Among 12 crystals that contain selenium, which one has a longitudinal speed of sound of 6.16 km/s, to within 0.05 km/s? Each candidate is calculated in turn with PET-OMat-S+D3(BJ), using UPET 0.3.1. Each candidate is listed below together with its mean atomic mass, which is known in advance.

```
candidate         structure  mean atomic mass (u)
InBi2SbTe3Se3            Cm                   127
K2Se           antifluorite                    52
Mg3Zn3Te2Se4             Cm                    70
Ga2Te2Se                 Cc                    95
Ca6SeS5               P-62m                    40
Cd6TeSe2S3             P31m                    88
Mg2CdHgSeS3            Amm2                    67
Cd3HgTe2SeS              Cm                   113
Mn3HgSeS3                Pm                    68
TeSe11                   C2                    83
P2Se3                  R-3m                    60
Mg4Te3Se              P-43m                    70
```

Among crystals that contain selenium, a higher mean atomic mass has mostly gone with a lower longitudinal speed of sound in earlier results. This helps us decide which candidate to try.

The search begins with Cd3HgTe2SeS, for which the result is 3.11 km/s. Too low. A lower mean atomic mass should help, so Ca6SeS5 is next, with a mean atomic mass of 40 u. It gives 6.14 km/s. As this falls within the tolerance, the search ends with this crystal, after two runs in total.